# Finding the strain along [100] under uniaxial stress that gives NaSc2AuO4 (C2/m) a chosen volume per atom

Calculations with MACE-MPA-0 in MACE are used to find the strain along [100] under uniaxial stress at which the volume per atom of NaSc2AuO4 (C2/m) comes to 14.336 Å³, within 0.007 Å³. The choice is limited to -2.4, -1.6, -0.8 and 0 %, since these are the only settings at which runs can be made.

At 0 %, the first run yields 14.375 Å³.

Here the value is too high, and stretching a crystal usually gives it more volume. This points to -1.6 % as the next setting, which yields 14.294 Å³.

Following a straight line through the last two runs, the target lies near -0.77 %. The next run uses -0.8 %, the nearest setting, and gives 14.335 Å³.

The target, 14.336 Å³, is reached within the tolerance, so the search ends.

The following table records each of these runs in sequence, from the first to the last.

```
strain (%)  volume per atom (Å³)
0                         14.375
-1.6                      14.294
-0.8                      14.335
```